Finding the strain along [0001] under uniaxial stress that gives ScAlO3 (R32) a chosen uniaxial stress

The question here is at which strain along [0001] under uniaxial stress the uniaxial stress of ScAlO3 (R32) reaches 2.935 GPa, to within 0.600 GPa. We answer it with PBE calculations in GPAW 26.7.0. Any answer must be taken from the settings that can actually be run, which are -2.4, -1.2, +1.2 and +2.4 %.

The search begins with a run at +2.4 %, giving 6.219 GPa.

The current value is too high. It is known that more stretching needs more tensile stress, so -1.2 % is the sensible next step. The run at -1.2 % gives -3.083 GPa.

From a straight line through the last two runs, the target should lie near +1.1 %. A run at +1.2 %, the nearest setting on offer, gives 3.101 GPa.

That is within the tolerance, and the search is complete.